# Finding the biaxial strain in the (001) plane that gives MnZnAl4Te8 (C2) a target in-plane stress

We look for the biaxial strain in the (001) plane at which MnZnAl4Te8 (C2) has an in-plane stress of 0.23 GPa, within 0.05 GPa, using PBEsol calculations in the unnamed code. Calculations are available only at the following settings: -1, -0.5, +0.5 and +1 %.

At -1 %, the result is -0.55 GPa. So far the result is too low. It is known that more stretching needs more tensile stress. The search therefore continues with +0.5 % and obtains 0.26 GPa. This lies within the tolerance of the target, so the search ends after two runs. Between the runs, an interpolation places 0.23 GPa at about +0.444 %.